Selecting from crystals that contain antimony by elastic constant C33

The task is to find, among 11 crystals that contain antimony, a crystal with an elastic constant C33 of 89 GPa within 8 GPa. We use PET-MAD-S 1.6 in UPET 0.3.1 and treat the candidates one by one. The following table gives, for every candidate, the volume per atom known from earlier calculations.

```
candidate    structure  volume per atom (Å³)
Ti4InSbC2        P-6m2                14.951
Ga4InSb3As2        R3m                27.629
GaB2SbAs2         P3m1                18.072
AlSbPN             R3m                18.712
Al2Ga2Sb3As       P3m1                27.520
AlGa3Sb4         P-4m2                29.067
K5Sr2Sb3        I4/mmm                41.853
Rb2AgSbI6       P4/mmm                43.516
Ga6InSb7           R3m                29.776
Sc2AlGaSb4      P4/mmm                25.118
In2SbN           P-4m2                23.802
```

The choice of the next candidate follows a trend seen in earlier results for crystals that contain antimony: a larger volume per atom mostly comes with a lower elastic constant C33. The first candidate is Ga4InSb3As2, and its elastic constant C33 comes out as 110 GPa. Since the result exceeds the target, the next candidate has a larger volume per atom. We take Ga6InSb7 (29.776 Å³) and find 96 GPa. The result meets the target of 89 GPa, so this crystal is the one sought.